## Which of the crystals that contain nitrogen reaches the wanted formation energy

Target: a formation energy of -0.45 eV/atom ± 0.05 eV/atom, among 13 crystals that contain nitrogen. Each formation energy is calculated individually with PET-OMAD-S in UPET.

The volume per atom of each candidate is known from earlier calculations:

\begin{tabular}{lrr}
\hline
candidate & structure & volume per atom (Å³) \\
\hline
NbZn2BiN4 & Pm & 13.071 \\
HfTaV2N4 & P3m1 & 9.636 \\
LiSi2N3 & Cmc2\_1 & 9.744 \\
Al2GaB5N8 & Pm & 7.680 \\
WN & P6\_3mc & 10.017 \\
ZrTaN2 & P-3m1 & 11.358 \\
Sc4AlN5 & I4/m & 10.626 \\
WMoN2 & Imm2 & 9.992 \\
Al3SbPN & Cm & 18.335 \\
AlInSn4N2 & P-6m2 & 19.338 \\
TaVN & P3m1 & 11.740 \\
AlGa7As6N2 & R3 & 17.937 \\
YInAs2N4 & P-4m2 & 12.874 \\
\hline
\end{tabular}

For crystals that contain nitrogen, earlier results link a larger volume per atom to a higher formation energy in most cases. This trend guides which candidate is tried next.

1. Starting with WN, we obtain a formation energy of -0.39 eV/atom.
2. Since the value is too high, we choose HfTaV2N4, whose volume per atom is smaller at 9.636 Å³. The result is -1.37 eV/atom.
3. Since the value is too low, we choose WMoN2, whose volume per atom is larger at 9.992 Å³. The result is -0.42 eV/atom.

WMoN2 gives -0.42 eV/atom, which meets the target of -0.45 eV/atom. In total this needed three runs.